Ionisation energy among films that contain magnesium

Among 10 films that contain magnesium, which one has an ionisation energy of 4.71 eV, within 0.09 eV? Calculations with HSE06 in VASP check one candidate at a time. The crystal structures were relaxed beforehand with a different method, PBEsol. The band gap of every candidate is known from earlier calculations. Here they are.

```
candidate           crystal structure                     film  band gap (eV)
Mg3ZnO4(010)                     C2/m                    7.5 Å          2.815
MgGeN2(11-20)                    P3m1                    4.8 Å          1.990
MgSnO3(11-20)                     R-3                    5.3 Å          3.574
MgZn3O4(11-20)                   P3m1                    8.1 Å          3.342
Mg3Ge2O5(001)                       –  10 Å, Ge at the surface          2.707
Mg5Se2S3(010)                      Cm                    8.2 Å          4.014
MgSnCS(11-20)                     R3m                    3.8 Å          1.631
Na2Mg2SbAs(110)                  Pmma                    4.5 Å          1.581
Mg2Zn2TeSe3(11-20)                  –   8 Å, Te at the surface          3.179
Mg5TeS4(100)                    I-4m2                    8.3 Å          2.750
```

We choose by band gap. For films that contain magnesium, a larger band gap has mostly gone with a higher ionisation energy. The first candidate is MgSnO3(11-20). Its ionisation energy comes out as 7.99 eV. The result is above the target. We pick a crystal with a smaller band gap. This is Na2Mg2SbAs(110), at 1.581 eV. It gives 4.06 eV. A linear estimate from the last two results gives a band gap of about 1.911 eV. The closest remaining candidate is MgGeN2(11-20) (1.990 eV). Its result is 6.01 eV. A straight line through the last two results puts the target at a band gap of about 1.717 eV. Of those left, MgSnCS(11-20) comes nearest, with 1.631 eV. It gives 5.68 eV. Step back over the results. The rule and the values so far bound the band gap from 1.581 eV to 1.631 eV. No untried candidate fits inside these bounds. Best value reached: 4.06 eV, for Na2Mg2SbAs(110). Runs made in total: four runs.